**Crystals that contain tungsten screened by mean nearest-neighbour distance**

Which of 13 crystals that contain tungsten has a mean nearest-neighbour distance of 2.4602 Å, within 0.0060 Å? Candidates are calculated one by one with PBE+D3(BJ) in the unnamed code. Known in advance, the mean atomic mass of each candidate is listed below:

\begin{tabular}{lr}
\hline
candidate & mean atomic mass (u) \\
\hline
WMo3Se12 (P4) & 89 \\
W2Mo2TeSe7 (P3m1) & 103 \\
W2TeS3 (P3m1) & 99 \\
W4MoS10 (Cm) & 77 \\
TaWSe3S (P3m1) & 106 \\
NbWS4 (Cm) & 67 \\
NbW3Se8 (P-6m2) & 106 \\
WMoTe2S2 (P3m1) & 100 \\
WMo3Se3S5 (Cm) & 72 \\
W3MoSe8 (Pm) & 107 \\
Ta2W2Se7S (P3m1) & 110 \\
TaWSe2S2 (P-6m2) & 98 \\
WSeS (P-6m2) & 98 \\
\hline
\end{tabular}

Earlier results for crystals that contain tungsten show that a higher mean atomic mass mostly goes with a larger mean nearest-neighbour distance. This guides the choice. The first candidate is W3MoSe8. Its mean nearest-neighbour distance comes out as 2.5434 Å. Above target, so WMo3Se12 is chosen for its lower mean atomic mass of 89 u. It yields 2.3509 Å. Linear estimate from the last two results: a mean atomic mass near 99 u. Of the remaining candidates, W2TeS3, at 99 u, comes nearest. Result: 2.4660 Å. That matches 2.4602 Å within the tolerance, so this is the crystal.